# Screening crystals that contain bismuth for a chosen mean nearest-neighbour distance

Goal: among 9 crystals that contain bismuth, a crystal with a mean nearest-neighbour distance of 3.222 Å (within 0.050 Å). Each candidate was run singly with PBEsol in VASP. Before the runs, the mean atomic mass of all candidates was available, as follows.

| candidate | mean atomic mass (u) |
|---|---|
| CaLaBi (Cmm2) | 129.32 |
| Al2AuBi2 (C2/c) | 133.78 |
| BiO2 (rutile) | 80.33 |
| GaBiAsP (Pmm2) | 96.15 |
| BiF3 (ReO3 type) | 66.49 |
| NaLiHf4Bi2O12 (Pm) | 67.69 |
| Pb5Bi (R32) | 207.50 |
| InFeBi2O6 (R3) | 68.46 |
| SrHfBi4Sb2 (P-4m2) | 168.19 |

Earlier results for crystals that contain bismuth showed that those with a higher mean atomic mass mostly had a larger mean nearest-neighbour distance. This guided the choice of candidates.

1. The first crystal calculated was BiF3, with a result of 2.258 Å.
2. To bring the value up toward the target, a higher mean atomic mass was tried: SrHfBi4Sb2, at 168.19 u, which gave 3.246 Å.

Its result lay within the tolerance, so this was the crystal looked for. The search ended after two runs.